The aim is to find the pressure at which In2PN (P3m1) has a density of 5.72 g/cm³, within 0.01 g/cm³. The density is calculated with AM05 in SIESTA. Only the settings 0, 1, 2 and 3 GPa are accessible to the calculations.

Run 1 is made at 0 GPa. Result: 5.52 g/cm³. The current value is too low. Since pressure raises the density, the next run moves to 1 GPa, which gives 5.59 g/cm³. Fitting a straight line to the last two results puts the target near 2.9 GPa. The run is made at 3 GPa, the nearest available setting, and gives 5.72 g/cm³. The value is within the tolerance. The search ends.